### Ga2Ru (Fddd) and its volume per atom: a scan of biaxial strain in the (100) plane

The aim is to find the biaxial strain in the (100) plane at which the volume per atom of Ga2Ru (Fddd) reaches 14.11 Å³, to within 0.04 Å³. This is determined from calculations with r2SCAN in the unnamed plane-wave code. Runs can be carried out at -2, -1, 0, +1 and +2 %, and nowhere in between.

The first run, at 0 %, gives 14.00 Å³.

At this stage the result is too low. It is known that stretching a crystal usually gives it more volume, so the search moved to +1 %, which gave 14.18 Å³.

The search stops here with no setting inside the tolerance. Between the neighbouring settings 0 % and +1 % the result passes 14.11 Å³, and a straight line through the two results reaches it at roughly +0.6 %. The closest actual result is that of +1 %, 14.18 Å³.